Which of 11 crystals that contain oxygen has a band gap of 6.408 eV? A deviation of up to 0.200 eV is accepted. The band gap is computed with G0W0@PBE in VASP 6.6.1, for one crystal after another. The crystal structures were relaxed beforehand with PBE. Each candidate's mean atomic mass is available before the search starts. The values are as follows.

| candidate | structure | mean atomic mass (u) |
|---|---|---|
| KSrLaWO6 | F-43m | 54.55 |
| Na2CaOF2 | P4/mmm | 23.34 |
| TiSiN2O | Cc | 23.99 |
| KScHfSnO6 | Pm | 47.72 |
| YScAl2O6 | R32 | 28.38 |
| SiO2 | Fd-3m | 20.03 |
| CsClO4 | F-43m | 38.73 |
| SiO2 | P6_3/mmc | 20.03 |
| SnSiO4 | I-4 | 35.13 |
| Mg3ZnO4 | C2/m | 25.29 |
| Ba2ZrTiO6 | P4mm | 50.97 |

The choice of candidates is guided by earlier results for crystals that contain oxygen. In these, the band gap is mostly smaller when the mean atomic mass is higher.

KScHfSnO6 is calculated first. It gives 4.090 eV. The result lies below the target. The search moves to a lower mean atomic mass. The next candidate is SnSiO4, with 35.13 u. It yields 5.782 eV. The linear estimate through the last two points is a mean atomic mass of about 30.47 u. No remaining candidate matches it exactly. YScAl2O6 is nearest, at 28.38 u, and gives 6.376 eV. This crystal is the one that was looked for. The search ends here.